We have 10 crystals that contain platinum to choose from. We want one with a volume per atom of 16.869 Å³, give or take 0.400 Å³. Each candidate is calculated in turn with PBE in the unnamed code. For each candidate we already know the mean atomic mass. The table lists it.

```
candidate	mean atomic mass (u)
Pt2SiGe (P2_1)	122.7
MnFeCo2Ni2Pt2 (P4mm)	92.0
ZrPtP2 (P4/nmm)	87.1
PdPtGe2 (Pmn2_1)	111.7
ScPt (CsCl type)	120.0
LaZnPt2 (P4/mmm)	148.6
LuZrPt4 (C2/m)	174.4
VPt3 (Cu3Au type)	159.0
LuPtBi (half-Heusler)	193.0
PtPb2 (P31m)	203.2
```

Among crystals that contain platinum, a higher mean atomic mass mostly goes with a larger volume per atom, according to earlier results. That helps us pick the next candidate.

First up is ScPt, with a volume per atom of 17.996 Å³.

This is too high, so we go to a crystal with a lower mean atomic mass. That is PdPtGe2, with 111.7 u. Its result is 16.741 Å³.

That is close enough to 16.869 Å³. This crystal is the one we wanted.